For AlGaAg2O4 (C2/m), the question was at which pressure its volume per atom would equal 9.774 Å³, to within 0.050 Å³. Runs with PET-OMAD-S+D3(BJ) in UPET 0.3.1 were made to answer it. Runs could be performed only at 0, 5, 10, 15 and 20 GPa.

A first run was made at 0 GPa and gave 10.565 Å³.

Because pressure lowers the volume per atom, and the value obtained so far was too high, the appropriate next setting was 5 GPa. It gave 10.263 Å³.

A linear estimate from the last two runs put the target at about 13.1 GPa, so the next run was made at the nearest available setting, 15 GPa. It gave 9.774 Å³.

The result lay within the tolerance of the target, so the search for 9.774 Å³ was complete after three runs.

For reference, the runs were gathered in the following table in chronological order.

```
pressure (GPa)  volume per atom (Å³)
0                             10.565
5                             10.263
15                             9.774
```